Among 12 crystals of space group I-4 that contain nitrogen, the search is for one with a maximum zone-centre phonon frequency without LO shift of 631.62 cm⁻¹ within 9.00 cm⁻¹, using MACE-MPA-0 calculations in MACE 0.3.16, one candidate at a time.

Listed below is the bulk modulus of every candidate, as obtained in earlier calculations.

```
candidate  bulk modulus (GPa)
ScZn2PN4                  151
Zn2InPN4                  144
Ga4InN5                   147
AlGa4N5                   157
ScAl2InN4                 156
ScAlIn2N4                 126
TiSi5N8                   227
Zn2GaPN4                  159
SiGe5N8                   187
Mg2SiSnN4                 140
YAlIn2N4                  125
Sc2AlGaN4                 138
```

Among crystals of space group I-4 that contain nitrogen, a higher bulk modulus has mostly gone with a higher maximum zone-centre phonon frequency without LO shift in earlier results. The choice of candidates follows this trend.

For SiGe5N8, the first candidate, the maximum zone-centre phonon frequency without LO shift comes out as 830.84 cm⁻¹. With the result too high, ScAlIn2N4 is chosen for its lower bulk modulus of 126 GPa. It yields 625.75 cm⁻¹. With this result, the crystal sought has been found.